The aim was an ionisation energy of 4.51 eV for Tl4O3 (single layer), within 0.02 eV, by varying the biaxial strain in its plane. Calculations used vdW-DF-cx in SIESTA 5.4.2. All structures were first relaxed with PBEsol. Only -2, -1, 0, +1 and +2 % are available as settings for the runs.

A first calculation at -1 % yields 4.38 eV.

This is too low. To find the direction, we made a second run at -2 %, which gives 4.29 eV.

The linear estimate is +0.4 %. The nearest setting we can use is 0 %. It gives 4.46 eV.

A straight line through the last two runs reaches the target at about +0.6 %. The nearest available setting is +1 %, which gives 4.54 eV.

No setting met the tolerance. The target of 4.51 eV lies between the results for 0 % and +1 %, which are neighbouring settings, but neither result is close enough. The closest is +1 %, with 4.54 eV. A straight line between the two results reaches the target at about +0.6 %.